At which share of Li replaced by Na does the lattice parameter a of Li3Sb (Fm-3m) come to 7.3423 Å, within 0.0300 Å? This is determined here with PBEsol calculations carried out in GPAW. The calculations are possible at the settings 0, 33.3, 66.7, 83.3 and 100 % and at no others.

The first calculation, at 100 %, gives 7.4420 Å. With the first run at an extreme setting and its value too high, all remaining choices lay on one side. Of these, 66.7 % was taken next. Its result was 7.2634 Å. A linear estimate from the last two points puts the target at roughly 81 %. The next run is therefore made at 83.3 %, the nearest available setting, and gives 7.3549 Å. This is within the tolerance, and the search ends here after three runs.